### Finding a crystal with a chosen change in volume per atom among point defects in crystals that contain molybdenum

For a set of 12 point defects in crystals that contain molybdenum, the task is to find one with a change in volume per atom of −0.81 %, within 0.20 %. Candidates are calculated one by one with PBE+D3(BJ) in VASP 6.6.1.

Values of distance to the site's neighbours from earlier calculations are collected for all candidates in the following table.

<table>
<tr><th>candidate</th><th>crystal structure</th><th>defect</th><th>mean distance to neighbours (Å)</th></tr>
<tr><td>MoS2</td><td>P6_3/mmc</td><td>6.25% As, +2% biaxial strain in the (0001) plane</td><td>2.5323</td></tr>
<tr><td>TaMo3S8</td><td>Pmm2</td><td>P-doped, cell of 24 atoms</td><td>2.4516</td></tr>
<tr><td>Mo2TeSe2S</td><td>P-3m1</td><td>Cl-doped, cell of 36 atoms</td><td>2.4821</td></tr>
<tr><td>W3MoSe2S6</td><td>Pm</td><td>P-doped, cell of 24 atoms</td><td>2.4234</td></tr>
<tr><td>MoTe2</td><td>P2_1/m</td><td>25% In</td><td>3.0142</td></tr>
<tr><td>NbMoSe4</td><td>P-6m2</td><td>6.25% As</td><td>2.5799</td></tr>
<tr><td>TaMoSe2S2</td><td>P3m1</td><td>N-doped, cell of 24 atoms</td><td>2.0131</td></tr>
<tr><td>MoSnS4</td><td>P-6m2</td><td>Sc-doped, −2% biaxial strain in the (0001) plane, cell of 24 atoms</td><td>2.5123</td></tr>
<tr><td>TaMoSeS3</td><td>P3m1</td><td>I-doped, cell of 24 atoms</td><td>2.7287</td></tr>
<tr><td>TaMoSe4</td><td>P-6m2</td><td>P-doped, cell of 24 atoms</td><td>2.4373</td></tr>
<tr><td>Nb2Mo2Se7S</td><td>P3m1</td><td>Te-doped, cell of 36 atoms</td><td>2.7127</td></tr>
<tr><td>VMoS4</td><td>P-6m2</td><td>In-doped, cell of 24 atoms</td><td>2.5460</td></tr>
</table>

The choice was guided by earlier results for point defects in crystals that contain molybdenum, among which those with a larger distance to the site's neighbours mostly also have a larger change in volume per atom.

Starting with Te-doped Nb2Mo2Se7S, the calculated change in volume per atom is 0.88 %. Too high, so a crystal with a smaller distance to the site's neighbours is tried: Sc-doped MoSnS4, at 2.5123 Å, which gives 1.01 %. The result for Sc-doped MoSnS4 moved away from the target, against the rule of thumb, so the distance to the site's neighbours is not all that counts. The search continues. Since the value is too high, the next candidate is P-doped TaMoSe4, with a smaller distance to the site's neighbours of 2.4373 Å. Its result is −0.69 %. This crystal is therefore the one the search was looking for.